**Finding a wanted minimum direct gap within crystals that contain rubidium**

Among 10 crystals that contain rubidium, one with a minimum direct gap of 1.980 eV, within 0.200 eV, was sought. Candidates were calculated one after another with r2SCAN in GPAW. All structures were taken from prior relaxations with PBE.

For all candidates, the mean atomic mass was known beforehand:

```
candidate,mean atomic mass (u)
CsRbSiF6 (F-43m),40
RbAlF4 (P4/mbm),31
Rb2TiF6 (P-3m1),37
Rb5H4Cl (I4/mmm),47
Rb2HfF6 (P-3m1),51
RbLiTa2O6 (Amm2),55
RbAuSe (Cmcm),120
Rb3Bi (P6_3/mmc),116
Rb2PtS2 (Immm),86
Rb4SnO4 (P-1),58
```

The choice of candidates followed a trend seen in earlier results for crystals that contain rubidium: where the mean atomic mass was higher, the minimum direct gap was mostly smaller.

Candidate 1, Rb4SnO4, gave a minimum direct gap of 2.727 eV. Since the value exceeded the target, Rb2PtS2 was chosen for its higher mean atomic mass of 86 u. Its result was 2.049 eV. This crystal met the target, so the search stopped here.